### Finding the share of Nb replaced by Ta that gives Nb3Sb (Pm-3n) a chosen density

The question here is at which share of Nb replaced by Ta the density of Nb3Sb (Pm-3n) reaches 14.23 g/cm³, within 0.20 g/cm³. I answered it with PBE calculations in VASP 6.6.1. Runs are possible only at the following settings: 0, 33.3, 66.7, 83.3 and 100 %.

I started at 33.3 %. This gives 10.94 g/cm³. The result is below the target. With only one run, the direction is not yet known. A second run at 0 % gives 8.98 g/cm³. I drew a straight line through the last two results. It meets the target at about 89 %. The nearest setting is 83.3 %, which gives 13.86 g/cm³. The last change helped, but the target is still not met. The next setting, 100 %, goes further in the same direction. It gives 14.84 g/cm³. No setting meets the target of 14.23 g/cm³. It falls between the results for 83.3 % and 100 %, which are neighbours. Both results miss the tolerance. The best choice is 83.3 %, which gives 13.86 g/cm³. Linear interpolation puts the target at about 90 %.